The question addressed here is the pressure needed for the band gap of H4C5 (P2_1/c) to reach 3.555 eV within 0.009 eV. It is answered by TASK calculations run in VASP 6.6.1. The structures were taken from an earlier relaxation with r2SCAN+D3(BJ). Calculations are available only at 0, 0.5, 1 and 1.5 GPa.

The search starts at 0 GPa, where the result is 3.621 eV. A value that is too high at the extreme setting of the range leaves only one direction open. The search continued with 0.5 GPa and obtained 3.558 eV. This lies within the tolerance, and the search ends after two runs.